Screening elemental crystals for a given elastic constant C11

The aim is to find, among 9 elemental crystals, one with an elastic constant C11 of 78.3 GPa, within 10.0 GPa. Candidates are calculated one after the other with MACE-MPA-0 in MACE. Each candidate has a volume per atom from earlier calculations. These are listed below.

```
candidate,structure,volume per atom (Å³)
S,Pm-3m,17.3
Cu,hcp,12.0
Li,fcc,20.0
Fe,bcc,11.9
Al,fcc,16.5
Sc,hcp,24.3
Ni,hcp,10.9
Bi,Pm-3m,35.1
Na,bcc,36.6
```

Among elemental crystals, a larger volume per atom has mostly gone with a lower elastic constant C11 in earlier results. The search uses this as a guide. Run 1: Al, with an elastic constant C11 of 115.0 GPa. The value is too high. The candidate Li has a larger volume per atom, 20.0 Å³, and its result is 13.3 GPa. Linear estimate from the last two results: a volume per atom of about 17.8 Å³. The closest remaining candidate is S, at 17.3 Å³. Result: 78.1 GPa. This matches 78.3 GPa within the tolerance. The search ends here.